## SiP2O7 (P2_1/c): the share of P replaced by As that gives the wanted Poisson's ratio

For SiP2O7 (P2_1/c), the share of P replaced by As giving a Poisson's ratio of 0.2517 (within 0.0010) is determined by a series of MACE-MPA-0 runs in MACE. No settings other than 25, 50, 75 and 100 % were considered in the runs.

The search is started at 100 %, which gives 0.2550. The first run was made at the extreme setting and gave a value that is too high, so only settings on one side remain. The next run, at 50 %, gives 0.2457. The target is estimated at about 82 % by a straight line through the last two points. A run at 75 %, the nearest available setting, gives 0.2516. The target is thus met within the tolerance after three runs.